Dependence of the lattice parameter a of Zn3Cd2Te4Se (R3m) on the pressure

At what pressure does the lattice parameter a of Zn3Cd2Te4Se (R3m) come to 4.3061 Å, within 0.0030 Å? To find out, calculations were run with PBEsol in VASP 6.6.1. Calculations are available only at the settings 0, 0.5, 1, 1.5 and 2 GPa.

Starting at 1 GPa, the calculation produces 4.3201 Å. At this stage the value was too high. It is known that pressure usually shortens the lattice parameters. The search therefore turned to 2 GPa, and the result was 4.2932 Å.

A linear estimate from the last two results places the target near 1.52 GPa. The closest setting that can be used is 1.5 GPa, and it yields 4.3063 Å. The result falls within the tolerance, which ends the search after three runs.